# The volume per atom of crystals of space group P-6m2 and the search for a target value

Among 11 crystals of space group P-6m2, which one has a volume per atom of 10.4 Å³ to within 0.6 Å³? We calculate the volume per atom with PBE in VASP, taking one candidate at a time. For every candidate we already know the mean atomic mass, as given in the following table.

```
candidate,mean atomic mass (u)
AlH4,6.20
ZrTi3N4,36.36
TiWN,81.90
Li4TmGe,44.89
ZnBeSe2,58.08
Al,26.98
Zr2TeSe,97.25
AlO2,19.66
FePt3,160.27
Sn2Te3Se,116.53
Si5N,25.74
```

Among crystals of space group P-6m2, a higher mean atomic mass mostly goes with a larger volume per atom, as earlier results show. This tells us which candidates to try first.

The first candidate is TiWN. Its volume per atom is 14.1 Å³.

Since the value is too high, we choose ZnBeSe2, which has a lower mean atomic mass of 58.08 u. The calculation yields 25.9 Å³.

Contrary to the rule of thumb, ZnBeSe2 takes us further from the target. The mean atomic mass evidently does not decide the matter alone, and we continue. Since the value is too high, we choose AlH4, which has a lower mean atomic mass of 6.20 u. The calculation yields 9.1 Å³.

From a straight line through the two latest results, the target should be near a mean atomic mass of 10.21 u. The nearest candidate left is AlO2, at 19.66 u, with a result of 9.9 Å³.

This crystal therefore meets the target of 10.4 Å³ within the tolerance, and the search ends after four runs.